We search for the share of La replaced by Y that brings the mean nearest-neighbour distance of LaScO3 (Pnma) to 2.119 Å within 0.002 Å, using PBEsol in VASP 6.6.1. The setup permits calculations at 0, 25, 50, 75 and 100 % and at no other settings.

The search begins at 100 %, which gives 2.109 Å.
Because the first run sits at an end of the range and falls short, the search continues on the one remaining side. Setting 75 % follows and yields 2.118 Å.
This lies within the tolerance around the target of 2.119 Å, so the search stops after two runs.